Finding the right strain along [100] under uniaxial stress for a target volume per atom in KLaTi2O6 (P4/mmm)

For KLaTi2O6 (P4/mmm), I searched for the strain along [100] under uniaxial stress that sets its volume per atom to 12.040 Å³, within 0.020 Å³, using PET-OMat-S in UPET 0.3.1. The settings available to me were limited to -3, -1.5, 0, +1.5 and +3 %.

At 0 %, the result is 12.211 Å³. So far the value was too high. It is well established that stretching a crystal usually gives it more volume, so the next setting to try was -1.5 %, and it gave 12.118 Å³.

The linear estimate from the last two runs is about -2.8 %. The nearest setting I can use is -3 %, which gives 12.031 Å³. This is within the tolerance, so the search is over.